# Searching crystals that contain aluminium for a chosen Debye temperature

Among 12 crystals that contain aluminium, one with a Debye temperature of 373.8 K within 10.0 K is the goal. We compute the Debye temperature candidate by candidate with PBE+D3 in CP2K 2026.2. The table below lists the mean atomic mass of each candidate, which is already known.

```json
[
  {"candidate": "Al2Ga3Sb3N2 (Imm2)", "mean atomic mass (u)": 65.6},
  {"candidate": "Al2SbAs (P-4m2)", "mean atomic mass (u)": 62.7},
  {"candidate": "GaAlN2 (P4/mmm)", "mean atomic mass (u)": 31.2},
  {"candidate": "Al4SbAs3 (P-43m)", "mean atomic mass (u)": 56.8},
  {"candidate": "Al3GaSb2As2 (Pm)", "mean atomic mass (u)": 68.0},
  {"candidate": "Al4SbAs3 (Amm2)", "mean atomic mass (u)": 56.8},
  {"candidate": "Al5GaAsPN4 (P3)", "mean atomic mass (u)": 30.5},
  {"candidate": "AlInP2 (R3m)", "mean atomic mass (u)": 50.9},
  {"candidate": "AlIn2AsP2 (P3m1)", "mean atomic mass (u)": 65.6},
  {"candidate": "AlGa2As2P (I-4m2)", "mean atomic mass (u)": 57.9},
  {"candidate": "Al2Ga3Sb3P2 (Imm2)", "mean atomic mass (u)": 69.0},
  {"candidate": "Al3As2P (P3m1)", "mean atomic mass (u)": 43.6}
]
```

Earlier results for crystals that contain aluminium show that those with a higher mean atomic mass mostly have a lower Debye temperature, and this guides the choice of the next candidate.

A calculation for GaAlN2, the first candidate, yields 892.8 K. The value lies above the target, and Al2Ga3Sb3P2, with a higher mean atomic mass of 69.0 u, comes next. The calculation yields 320.2 K. Too low, so we pick a crystal with a lower mean atomic mass. The choice is Al2Ga3Sb3N2, at 65.6 u, which gives 322.2 K. That is too low, so the next candidate has a lower mean atomic mass: Al2SbAs, at 62.7 u. It gives 326.7 K. Since the value is too low, the search moves to AlGa2As2P, whose mean atomic mass is lower at 57.9 u. Its result is 375.7 K. This matches the target of 373.8 K, and the search stops after five runs.